This section searches 12 crystals of space group P1 for one with a transverse speed of sound of 3.51 km/s. A deviation of 0.10 km/s is allowed. Each candidate is calculated separately with MACE-MPA-0 in MACE. The mean atomic mass does not need to be calculated. The table lists it for every candidate.

| candidate | mean atomic mass (u) |
|---|---|
| TiSi2GeN4O2 | 26.47 |
| Zr3Hf3O2 | 105.14 |
| AlGa7C2O8 | 37.06 |
| ScInSiGeO7 | 33.86 |
| Li2Ga2SiGe3O12 | 29.56 |
| AlCd2AgTe4 | 108.76 |
| MgZn2CdO4 | 41.43 |
| YAl6InO12 | 27.88 |
| NaAg3Ge2S6 | 57.02 |
| Si6GeSnC4 | 33.99 |
| La3Y3TaNbS14 | 63.92 |
| ZnCd2Hg3Te6 | 138.13 |

We use a trend to guide the search. For crystals of space group P1, earlier results link a higher mean atomic mass to a lower transverse speed of sound in most cases.

For the first run, I chose NaAg3Ge2S6. Its calculated transverse speed of sound is 1.64 km/s. This result is too low. So the next candidate should have a lower mean atomic mass. I chose TiSi2GeN4O2, with a mean atomic mass of 26.47 u. It gives 3.95 km/s. From the last two results, a straight line points to a mean atomic mass near 32.29 u. Among those left, ScInSiGeO7 has the closest value, 33.86 u. The calculation gives 3.51 km/s. This crystal meets the target. No further candidates need to be checked.